Matching a desired band gap within crystals that contain tin

A crystal with a band gap of 5.4 eV, within 0.1 eV, is sought among 9 crystals that contain tin. One candidate at a time is calculated with PBEsol0 in PySCF. The crystal structures had been relaxed beforehand with a different method, PBEsol. Below, each candidate is listed with its known mean atomic mass.

```
candidate                  mean atomic mass (u)
Si3Sn (R3m)                                  51
SnO2 (I4_1/amd)                              50
CsSnI3 (cubic perovskite)                   126
BaSn2PbS4 (C2/m)                             89
TiPtSn (half-Heusler)                       121
Ge3Sn (P-4m2)                                84
Si3Ge2Sn (P3m1)                              58
SnSiO4 (F-43m)                               35
SiSnC2 (P3m1)                                43
```

The choice of candidates is guided by earlier results for crystals that contain tin. In these, the band gap is mostly smaller when the mean atomic mass is higher. The first calculation, for SiSnC2, gives 3.4 eV. The value lies below the target. The next choice is SnSiO4, with a lower mean atomic mass of 35 u. It gives 5.4 eV. This crystal is the one that was sought. Its value matches the target of 5.4 eV within the tolerance.